CdSnSb2 (I-42d): strain normal to the plane against biaxial strain in the (001) plane

We seek the biaxial strain in the (001) plane at which CdSnSb2 (I-42d) has a strain normal to the plane of 1.031 %, to within 0.200 %. The strain normal to the plane is calculated with PBEsol using GPAW 26.7.0. Consider only -1.5, -0.75, +0.75 and +1.5 %, since runs at any other setting are not possible here.

A first calculation at +1.5 % gives -1.770 %.

With the value too low, the next setting is chosen on the side indicated by the fact that a crystal that is stretched in a plane usually gets thinner across it. This is -0.75 %, and the result is 0.919 %. The tolerance is satisfied, and the search is complete.